# Locating a crystal with a given longitudinal speed of sound among crystals that contain platinum

In this exercise, the longitudinal speed of sound of 12 crystals that contain platinum is calculated one candidate at a time, using SevenNet-0 in SevenNet, until one comes within 0.04 km/s of 3.82 km/s.

Earlier calculations have already provided the volume per atom for all the candidates, which are listed here.

| candidate | volume per atom (Å³) |
|---|---|
| NiPtSiGe (Pm) | 14.5 |
| TiPt3 (Cu3Au type) | 15.4 |
| FeNiAuPt (Pmmm) | 14.2 |
| Co2Cu4PtRu (P4mm) | 12.4 |
| MnCo9PtRu (P3m1) | 11.4 |
| CoNiPt (P4/nmm) | 12.6 |
| FeNiPt (P3m1) | 12.8 |
| MnNi2Pt (Pmm2) | 12.6 |
| FeCoPtRh (Pmmm) | 13.2 |
| Fe2CoNi2Pt3 (Cmmm) | 12.9 |
| Zr6Ga2Pt (P-62m) | 20.9 |
| Fe7CoPt8 (Cmmm) | 13.9 |

Earlier results for crystals that contain platinum show that those with a larger volume per atom mostly have a lower longitudinal speed of sound, and we use this to guide the choice.

The first candidate is Co2Cu4PtRu, whose longitudinal speed of sound comes out at 4.44 km/s. The result is above the target, so we move to a crystal with a larger volume per atom. We choose TiPt3 (15.4 Å³), which gives 4.27 km/s. Too high. A larger volume per atom should help, so Zr6Ga2Pt is next, with a volume per atom of 20.9 Å³. It gives 3.80 km/s. That matches the target of 3.82 km/s within the tolerance, and the search is complete after three runs.